The strain along [100] under uniaxial stress giving a band gap of 0.68 eV ± 0.01 eV for W2Mo2Te5S3 (Pm) is sought. Runs are made with r2SCAN+D3(BJ) in GPAW 26.7.0. Calculations can be carried out at -1.5, -0.75, 0, +0.75 and +1.5 % and at no other settings.

The first run is made at 0 %. Result: 0.73 eV. Above target. To learn the direction, +0.75 % is tried next: 0.68 eV. This is within the tolerance, and the search ends.